Which pressure sets the volume per atom of Gd2MnAlO6 (R-3) to a given value

Target: volume per atom of Gd2MnAlO6 (R-3) equal to 10.72 Å³ within 0.04 Å³, varying pressure. Method PBE, code VASP 6.6.1. The setting can only take the values 0, 4, 8 and 16 GPa.

First run, at 0 GPa: 11.14 Å³. The value so far is too high. Since pressure lowers the volume per atom, the next setting to try is 8 GPa, which gives 10.69 Å³. This meets the target within the tolerance. Total: two runs.